Which of the films that contain silicon has the wanted ionisation energy

I search 10 films that contain silicon for an ionisation energy of 3.205 eV, within 0.200 eV. Each candidate gets its own revPBE calculation in SIESTA 5.4.2. For the structures, I rely on relaxations done with PBE before the present calculations.

Here is the band gap for each candidate, as known from earlier calculations.

```
candidate	crystal structure	film	band gap (eV)
Ti2SiTe6(010)	C2/m	3.6 Å	0.5
SiGeN2O(100)	P2_1	4.8 Å	2.7
SiC(110)	zinc blende	7.7 Å, H-capped	2.2
SiGeO4(100)	Cmmm	12.3 Å	2.5
ZnSiO3(100)	C2/m	19.9 Å	1.6
BaAl2Si2(010)	Pnma	4.3 Å	0.5
Si2GeC(11-20)	R3m	3.5 Å	0.6
CaAl2SiPb(11-20)	P3m1	8.7 Å	0.2
SiGe3(11-20)	P3m1	6.0 Å, H-capped	2.1
TiSiO4(110)	I4_1md	8.8 Å	2.3
```

I let earlier results for films that contain silicon guide the choice. In those, the ionisation energy is mostly higher where the band gap is larger.

I start with TiSiO4(110), which gives 7.458 eV. Since the result lies above the target, I pick Ti2SiTe6(010), whose band gap is smaller at 0.5 eV. It gives 4.907 eV. The value is too high. Next is CaAl2SiPb(11-20), with a smaller band gap of 0.2 eV, and it gives 3.336 eV. It falls within the tolerance, so this crystal is the one, found after three runs.